Calculations with PET-MAD-S 1.6 in UPET are used to determine the strain along [11-20] under uniaxial stress at which CoNiAs2 (P-3m1) has a mean nearest-neighbour distance of 2.394 Å, to within 0.001 Å. No settings other than -2.4, -1.6, -0.8 and 0 % were considered in the runs.

Starting at −0.8 %, the result is 2.390 Å. The current value is too low, and the physics offers a clear guide here: stretching a crystal usually moves its atoms apart. Following this, the search turns to 0 %, where the value is 2.395 Å. This meets the target of 2.394 Å within the tolerance, which concludes the search after two runs. An interpolation between the runs places the exact value of 2.394 Å near −0.160 %.